Searching crystals that contain silicon for a wanted value of effective hole mass

Out of 12 crystals that contain silicon, the aim was to find one with an effective hole mass of 0.614 mₑ, allowing 0.080 mₑ. Candidates were calculated one after another with WC in SIESTA 5.4.2.

Before the search, we gathered the band gap of each candidate from earlier calculations:

| candidate | structure | band gap (eV) |
|---|---|---|
| Si9Ge | R3m | 0.44 |
| CaSiO3 | cubic perovskite | 3.67 |
| Si3GeO8 | Immm | 3.38 |
| ZrSiC2 | P6_3mc | 0.80 |
| ScInSi2O7 | C2 | 3.43 |
| Li2HgSiSe4 | I-42m | 1.36 |
| MgSiAs2 | I-42d | 1.24 |
| Zr3Si3N8 | R-3m | 0.94 |
| Ti2SiGeO8 | Immm | 1.06 |
| Si3Se2O4 | C2 | 2.37 |
| Zr2TiSiO8 | I-4 | 3.07 |
| MgHgSi2S6 | R3 | 1.29 |

Among crystals that contain silicon, earlier results showed that the effective hole mass was mostly larger where the band gap was larger. The search followed this trend. The search started with Si3Se2O4. Its effective hole mass was 1.281 mₑ. The last value exceeded the target, so MgHgSi2S6, with its smaller band gap of 1.29 eV, was calculated next, giving 0.629 mₑ. The value was close enough to 0.614 mₑ, and the search stopped with this crystal.